**Screening crystals of the Cu3Au type that contain platinum by phonon-limited resistivity at 300 K**

Among 9 crystals of the Cu3Au type that contain platinum, the search looks for a phonon-limited resistivity at 300 K of 8 μΩ cm, within 1 μΩ cm. Each candidate receives its own calculation with PBEsol in the unnamed code. For each candidate, the Drude plasma energy is already known from earlier calculations:

| candidate | Drude plasma energy (eV) |
|---|---|
| Ag3Pt | 7.107 |
| LuPt3 | 4.910 |
| ZnPt3 | 6.467 |
| TaPt3 | 4.371 |
| TiPt3 | 2.575 |
| CuPt3 | 6.551 |
| AgPt3 | 6.571 |
| ScPt3 | 4.893 |
| InPt3 | 4.946 |

In earlier results for crystals of the Cu3Au type that contain platinum, the phonon-limited resistivity at 300 K is mostly lower when the Drude plasma energy is higher. The candidates are chosen with this in mind.

The first candidate is TiPt3. Its phonon-limited resistivity at 300 K is 14 μΩ cm.

That is too high, so the next candidate has a higher Drude plasma energy: TaPt3, with a Drude plasma energy of 4.371 eV. It gives 59 μΩ cm.

Contrary to the rule of thumb, the value for TaPt3 lies further from the target, so other factors besides the Drude plasma energy play a part. Since the value lies above the target, the search picks Ag3Pt, whose Drude plasma energy of 7.107 eV is higher. It gives 3 μΩ cm.

A straight line through the last two results puts the target at a Drude plasma energy of about 6.863 eV. Among the remaining candidates, AgPt3 comes nearest (6.571 eV) and gives 7 μΩ cm.

This crystal meets the target of 8 μΩ cm, so no further candidate follows.